Goal: among 17 crystals of space group I-4m2 that contain silicon, one with a formation energy of -0.41 eV/atom, within 0.10 eV/atom. The formation energy is calculated per candidate with PBEsol in VASP.

For each candidate the mean nearest-neighbour distance is already known from previous calculations, as shown below.

| candidate | mean nearest-neighbour distance (Å) |
|---|---|
| Si3Sn2C | 2.287 |
| TaCoNiSi2 | 2.327 |
| ZrSi4Ge5 | 2.422 |
| VInSi2O8 | 1.703 |
| SiGeO4 | 1.797 |
| ZrNiRuSi2 | 2.433 |
| YTaSiGeO8 | 1.774 |
| YTaSi2O8 | 1.722 |
| VSi2BiO8 | 1.726 |
| ZrSi2C3 | 1.954 |
| Si2Ge3Sn | 2.451 |
| TiNiRuSi2 | 2.398 |
| TaNb3Si4C8 | 1.960 |
| HfVCoSi2 | 2.425 |
| ZrNbSi2O8 | 1.714 |
| HfCoWSi2 | 2.446 |
| HfNiRuSi2 | 2.422 |

Earlier results for crystals of space group I-4m2 that contain silicon show that those with a larger mean nearest-neighbour distance mostly have a higher formation energy. This guides the choice of the next candidate. For HfNiRuSi2, the first candidate, the calculation gives -0.78 eV/atom. The result falls short of the target. We pick a crystal with a larger mean nearest-neighbour distance, Si2Ge3Sn at 2.451 Å, and obtain 0.06 eV/atom. The result exceeds the target. We pick a crystal with a smaller mean nearest-neighbour distance, HfVCoSi2 at 2.425 Å, and obtain -0.56 eV/atom. The value is too low. HfCoWSi2, with a larger mean nearest-neighbour distance of 2.446 Å, comes next and gives -0.35 eV/atom. The result matches the target of -0.41 eV/atom, so this is the crystal sought. The search ends after four runs.